### Strain along [001] under uniaxial stress needed for a chosen volume per atom in Na2Te (antifluorite)

Target: a volume per atom of 32.40 Å³ for Na2Te (antifluorite), within 0.02 Å³. Setting: strain along [001] under uniaxial stress. Method: PBE in VASP 6.6.1. For this, the options are -3, -2, -1 and 0 %, with nothing outside that list.

We start at 0 %, which gives 32.70 Å³. The value so far is too high. Since stretching a crystal usually gives it more volume, the next run uses -2 %, which gives 32.40 Å³. This result is within tolerance, and the search is done.